In this example we had 15 crystals of three elements and wanted to find one with a band gap of 2.75 eV, within 0.20 eV. We calculated the band gap with G0W0@PBEsol in VASP, one candidate at a time. All structures had been relaxed with PBEsol before we ran the calculations described here. Before starting, we collected the known mean atomic mass of each candidate in a table.

```
candidate             mean atomic mass (u)
Al4AsP3 (Amm2)                          34
BaHgTe2 (R-3m)                         148
MgZnO2 (P4/mmm)                         30
NaAgCl2 (P4/mmm)                        50
Si4GeSn (Imm2)                          51
SrTiO3 (P4mm)                           37
Na3ClO (Pm-3m)                          24
AlGaO3 (Pm)                             29
Li2HCl (R-3m)                           13
NaLiO (half-Heusler)                    15
Si2CO6 (C2)                             18
TiSi3Ge4 (P-43m)                        53
Ca2BiCl (P3m1)                          81
GaAgO2 (R-3m)                           52
Mg3AsP (P3m1)                           36
```

Our choice was guided by earlier results for crystals of three elements. In those, a higher mean atomic mass had mostly come with a smaller band gap. Our first calculation was for MgZnO2, which gave 3.53 eV. We were above the target. Following the rule of thumb, we tried SrTiO3, whose mean atomic mass of 37 u is higher. The result was 3.46 eV. Since the value was too high, the next candidate needed a higher mean atomic mass. We took NaAgCl2 (50 u), which gave 2.87 eV. We found our crystal: NaAgCl2, with 2.87 eV. In total we made three runs.